Target: a volume per atom of 37.21 Å³ ± 0.03 Å³ for Sr5Bi3 (P6_3/mcm). Parameter varied: strain along [11-20] under uniaxial stress. Method: PBEsol, SIESTA. The available settings are limited to -0.75, 0, +0.75 and +1.5 %, and each run uses one of these.

An initial run at 0 % returns 37.27 Å³. At this stage the result is too high, and stretching a crystal usually gives it more volume. Setting −0.75 % is therefore run next. It gives 37.13 Å³. The search ends without a match. Settings −0.75 % and 0 % are adjacent, and their results bracket the target of 37.21 Å³, yet both fall outside the tolerance. The closest is 0 %, giving 37.27 Å³. Linear interpolation between them places the target at about −0.32 %.